Calculations with PBEsol in GPAW were used to locate the pressure at which the density of CrAgTeSe (R3m) came to 6.99 g/cm³, within 0.08 g/cm³. Only the settings 0, 2, 4 and 8 GPa were available for the calculations.

The search began at 0 GPa, which gave 5.82 g/cm³.

The value obtained so far was too low. Since pressure raises the density, the search moved to 2 GPa, which gave 6.06 g/cm³.

A linear estimate based on the last two runs gave about 9.8 GPa, and the next calculation was made at the nearest setting, 8 GPa. It gave 7.37 g/cm³.

The target lay between the results at 2 GPa and 8 GPa, so the next run was made at 4 GPa, between them. It gave 6.96 g/cm³.

The target of 6.99 g/cm³ was thus met within the tolerance, and no further runs were made.